Finding the biaxial strain in its plane that gives TaMoS4 (single layer) a wanted work function

We determine the biaxial strain in its plane for which the work function of TaMoS4 (single layer) equals 5.983 eV within 0.006 eV, and we do so by running PBE calculations in VASP 6.6.1. We can only run the calculations at 0, +1.5, +3 and +4.5 %.

At 0 %, our first run yields 5.938 eV. I start at one end of the range, and the result falls short. This leaves settings on one side only. With +1.5 %, the value becomes 5.985 eV. This lies within the tolerance of the target, so the search ends after two runs.